# Which of the films that contain palladium has the wanted net spin moment per atom

Which of 14 films that contain palladium has a net spin moment per atom of 1.157 μB, within 0.060 μB? The net spin moment per atom is calculated for one candidate at a time. The calculations use PBE in Quantum ESPRESSO.

For each candidate, the density of states near the Fermi level has already been calculated. The values are collected below.

\begin{tabular}{lrrr}
\hline
candidate & crystal structure & film & DOS within 0.2 eV of the Fermi level (states/eV per atom) \\
\hline
Ni2Pd7(110) & – & 12 Å, Ni at the surface & 1.7 \\
Ni3Pd2(110) & I4/mmm & 7.6 Å & 1.7 \\
NiPd(001) & Pmmn & 10.8 Å & 1.7 \\
CoPd(11-20) & R-3m & 9.4 Å & 1.3 \\
FeCo2Ni2Pd(001) & – & 12 Å, Pd at the surface & 1.1 \\
FePd(10-10) & R-3m & 5.5 Å & 0.9 \\
NiPdPt2(110) & Pmmm & 4.5 Å & 1.8 \\
NiPdIr(0001) & – & 13 Å, Pd at the surface & 1.5 \\
FeCoPd(100) & I4mm & 4.3 Å & 0.9 \\
Co6Pd(100) & C2/m & 8.4 Å & 1.1 \\
FePd3(111) & Cu3Au type & 9.0 Å & 0.8 \\
NiAg2Pd(110) & Pmmm & 9.1 Å & 1.1 \\
MnFeNiPd(100) & Ama2 & 8.6 Å & 0.8 \\
CoNi3Pd2(010) & Amm2 & 7.5 Å & 1.5 \\
\hline
\end{tabular}

Among films that contain palladium, a higher density of states near the Fermi level mostly goes with a smaller net spin moment per atom. Earlier results show this. We use it to pick the next candidate.

The first candidate is CoNi3Pd2(010). Its net spin moment per atom comes out at 0.830 μB. This lies below the target. A lower density of states near the Fermi level should help. CoPd(11-20) is taken next, with a density of states near the Fermi level of 1.3 states/eV per atom. The result is 1.122 μB. That is close enough to 1.157 μB. So this crystal is the answer. It took two runs.